# The biaxial strain in the (11-20) plane at which MnTe (NiAs type) attains a chosen density

For MnTe (NiAs type), we searched for the biaxial strain in the (11-20) plane that brings the density to 7.074 g/cm³, allowing a deviation of 0.010 g/cm³, using PBEsol as implemented in GPAW 26.7.0. Runs are available at 0, +1, +2 and +3 % and at no other settings.

Our first calculation was done at +3 %. It yields 6.888 g/cm³. The value so far is too low. Since stretching a crystal usually lowers its density, the next run moved to +2 %, which gave 6.980 g/cm³. Following a straight line through the two most recent runs, we expect the target around +1.0 %. At +1 %, the nearest available setting, we obtain 7.075 g/cm³. This is close enough to 7.074 g/cm³ to satisfy the tolerance, and the search stops at this point.

The runs are gathered below, in the same order in which they were performed.

```
strain (%)  density (g/cm³)
3                     6.888
2                     6.980
1                     7.075
```